The search covers 8 crystals of space group P1, with the goal of a band gap of 1.7 eV to within 0.1 eV. Candidates are calculated one by one with PBEsol as implemented in VASP 6.6.1. The table below lists the mean nearest-neighbour distance of each candidate, taken from earlier calculations.

| candidate | mean nearest-neighbour distance (Å) |
|---|---|
| Mg3ZnSi4As8 | 2.403 |
| Hf3Si6Ge3N16 | 1.772 |
| Ba3SrSn4O8 | 2.222 |
| Li4C2S5O | 1.787 |
| Sn2Sb2Te5 | 2.981 |
| ZrSi2GeN4O2 | 1.734 |
| AuPtGe5Sn3 | 2.650 |
| CuAsN2 | 1.846 |

Earlier results for crystals of space group P1 indicate that the mean nearest-neighbour distance and the band gap mostly move in opposite directions. Candidates with a larger mean nearest-neighbour distance are therefore expected to have a smaller band gap.

The calculation for CuAsN2, the first candidate, gives 0.0 eV. The value falls short of the target. The next choice is ZrSi2GeN4O2, which has a smaller mean nearest-neighbour distance of 1.734 Å, and the calculation gives 3.3 eV. A straight line fitted to the previous two results reaches the target at a mean nearest-neighbour distance of about 1.788 Å. Of those not yet calculated, Li4C2S5O (1.787 Å) comes nearest and yields 1.7 eV. Since this result is within the tolerance of the target value, the search among the candidates is complete.